Identifying a crystal with a prescribed mean nearest-neighbour distance among crystals of three elements

The goal was to identify which of 13 crystals of three elements has a mean nearest-neighbour distance of 2.647 Å to within 0.040 Å. For this purpose, the mean nearest-neighbour distance was calculated with PET-OMat-S in UPET, one candidate after another.

The table below gives the known mean atomic mass for every candidate.

```
candidate,mean atomic mass (u)
LaAgO2 (R-3m),69.69
Si5SnC4 (Cm),30.72
CrW3N4 (P3m1),82.44
PrMn3C2 (P6/mmm),54.96
MgPb2Se3 (P-3m1),112.60
Hf3P2Se3 (P-62m),104.29
InAu4Bi (R3),185.28
Mg3Al2N4 (C2/c),20.32
Ni2PdSi6 (I4/mmm),43.59
Ta4CoNi (I422),140.24
Nb3VC2 (P3m1),58.95
Zr2HfO6 (Immm),50.77
BaWO4 (I4_1/amd),64.19
```

The choice of candidates was guided by earlier results for crystals of three elements, in which a higher mean atomic mass mostly goes together with a larger mean nearest-neighbour distance.

The first candidate, PrMn3C2, gives a mean nearest-neighbour distance of 2.219 Å. This is below the target, so we turned to a crystal with a higher mean atomic mass, namely MgPb2Se3 (112.60 u), which gives 2.949 Å. A straight line through the last two results puts the target at a mean atomic mass of about 88.75 u. Of those left, CrW3N4 comes nearest (82.44 u), and it gives 1.940 Å. A straight line through the last two results puts the target at a mean atomic mass of about 103.57 u. Of the candidates left, Hf3P2Se3 comes nearest, with 104.29 u. It gives 2.649 Å. This crystal is therefore the one sought, and the search ended after four runs.